This work finds, by PBEsol calculations with VASP, the biaxial strain in the (010) plane for which the density of V2ZnO6 (C2/m) equals 4.403 g/cm³ to within 0.020 g/cm³. Within this study, simulations are restricted to -3, -1.5, 0, +1.5 and +3 %.

At -1.5 %, the initial calculation yields 4.563 g/cm³. Physical reasoning sets the next step: stretching a crystal usually lowers its density. As the value is too high, the search continues at 0 % and obtains 4.476 g/cm³. Linear estimation from the last two points suggests about +1.3 %, so +1.5 % is run next, yielding 4.391 g/cm³. Reaching 4.391 g/cm³ at +1.5 %, the calculation meets the target.